At what biaxial strain in the (001) plane is the volume per atom of TaNbO5 (Pm) equal to 14.197 Å³, within 0.030 Å³? PBEsol calculations in the unnamed code give the answer. The search is limited to -1.2, 0, +1.2 and +2.4 %, as runs at other settings are not possible.

At 0 % the result is 13.753 Å³. +2.4 % comes next, because stretching a crystal usually gives it more volume and the value so far is too low. It gives 14.210 Å³. This is within the tolerance of the target, so the search ends. An interpolation between the runs gives about +2.33 % for exactly 14.197 Å³.